Here it is shown how one of 14 crystals of space group C2 can be found with a band gap within 0.200 eV of 3.526 eV. Each calculation is made with r2SCAN in VASP 6.6.1 and covers a single candidate. The crystal structures used here had been relaxed beforehand with a different method, PBEsol. Before the search is started, the mean atomic mass is known for every candidate, as shown below.

\begin{tabular}{lr}
\hline
candidate & mean atomic mass (u) \\
\hline
KLiTaNbO6 & 42 \\
ZnCrSi & 48 \\
AuSbP2O7 & 45 \\
Si3Ge3N8 & 30 \\
LaYTa2O8 & 60 \\
Zr2Si3Ge & 57 \\
BiSbTe2Se & 133 \\
Zr2HfTiSO7 & 46 \\
Si3SnO8 & 28 \\
NaLiTaNbO6 & 40 \\
Sn9Pb & 128 \\
TaInAs & 124 \\
ZrSiGe2O8 & 33 \\
LiV2BiO7 & 39 \\
\hline
\end{tabular}

Earlier results for crystals of space group C2 show that those with a higher mean atomic mass mostly have a smaller band gap. This is used to guide the choice of the next candidate.

The first candidate is ZnCrSi, for which a band gap of 0.000 eV is obtained.

A lower mean atomic mass should bring the value up, so Si3SnO8 is chosen, with 28 u. Its result is 4.159 eV.

The next candidate is chosen with a straight line through the last two results, which meets the target at a mean atomic mass of about 31 u. This is closest to Si3Ge3N8 (30 u), which gives 3.483 eV.

Si3Ge3N8 meets the target with 3.483 eV, after three runs.